## Finding the pressure that gives Sr2HfSnO6 (P4/m) a chosen mean nearest-neighbour distance

Our question: at what pressure does the mean nearest-neighbour distance of Sr2HfSnO6 (P4/m) reach 2.134 Å, within 0.002 Å? We answer it with PBEsol calculations in VASP. Our choice is limited to 0, 4, 8 and 12 GPa. Any other setting is outside what we can compute.

Our starting point is 0 GPa. There the value is 2.168 Å.

Physics tells us that pressure usually brings the atoms closer together. The value is too high, so we step to 8 GPa. The result is 2.135 Å.

The result lies within the tolerance. The search is over after two runs.